The task here is to pick out, from 13 sheets that contain sulfur, one with a minimum direct gap of 2.488 eV to within 0.060 eV. The minimum direct gap is calculated one crystal after another, using r2SCAN+D3(BJ) in the unnamed code. We already have the mean nearest-neighbour distance for all candidates from earlier calculations:

| candidate | form | mean nearest-neighbour distance (Å) |
|---|---|---|
| Sc4SeS5 | single layer | 2.485 |
| W2MoSeS5 | 2 layers | 2.414 |
| ZrHf2TiS8 | single layer | 2.498 |
| As2Te2S | parallel, Te over S | 2.752 |
| Pt2Sn3S10 | 2 layers | 2.466 |
| ZrSeS | single layer | 2.607 |
| ZrHfS4 | 2 layers | 2.545 |
| GeSnS4 | 3 layers | 2.260 |
| Ga4Se3S | single layer | 2.407 |
| Au2SO4 | single layer | 1.645 |
| ZrHf2Te2S4 | 2 layers | 2.613 |
| GaS | 4 layers | 2.326 |
| Hf2SeS3 | 2 layers | 2.560 |

For sheets that contain sulfur, previous results show the minimum direct gap is mostly smaller where the mean nearest-neighbour distance is larger. We use this to pick the next candidate. I started with ZrSeS, which gives a minimum direct gap of 1.015 eV. That's too low, so next is a crystal with a smaller mean nearest-neighbour distance: Au2SO4, at 1.645 Å. It gives 2.503 eV. So this crystal is the one, and no further candidates need checking.